Candidates: 15 crystals that contain nitrogen. The shear modulus of each is calculated in turn with PET-OMat-S in UPET until one reaches 56.80 GPa within 5.00 GPa. Candidate formation energies from earlier calculations are tabulated below.

| candidate | structure | formation energy (eV/atom) |
|---|---|---|
| Y4Sc3AlN8 | P2/m | −1.67 |
| In4Sb2PN | R3m | 0.13 |
| Hf4NbN5 | I4/mmm | −1.65 |
| Sc5In2N7 | I-4m2 | −1.18 |
| Hf5SnN6 | C2/m | −1.30 |
| Al4PN3 | P3m1 | −1.03 |
| YScAl3N5 | Cm | −1.35 |
| Sc2GaN3 | I4/mmm | −1.28 |
| Al6InN7 | R-3m | −0.99 |
| Zr3Hf2N5 | Immm | −1.82 |
| Ti4CN3 | P4/mmm | −1.58 |
| Hf3V2CN4 | R-3m | −1.37 |
| Ti2RuC2N | P-3m1 | −0.64 |
| Zr3Hf3C2N2 | R-3 | −1.10 |
| InN | wurtzite | 0.03 |

Earlier results for crystals that contain nitrogen show that a higher formation energy mostly goes with a lower shear modulus. This guides the choice among crystals that contain nitrogen.

The first candidate is Zr3Hf3C2N2, with a shear modulus of 102.91 GPa. The result is above the target, so the next candidate has a higher formation energy: Ti2RuC2N, at −0.64 eV/atom. It gives 123.06 GPa. The result for Ti2RuC2N moved away from the target, contrary to the rule of thumb. The formation energy is therefore not the only factor. The search continues. Since the value exceeds the target, In4Sb2PN is chosen next for its higher formation energy of 0.13 eV/atom. Result: 8.12 GPa. Joining the last two results by a straight line gives a formation energy of roughly −0.20 eV/atom for the target. The closest candidate left is InN, with 0.03 eV/atom. It gives 55.64 GPa. This crystal satisfies the requirement, so no further candidates are checked. Total: four runs.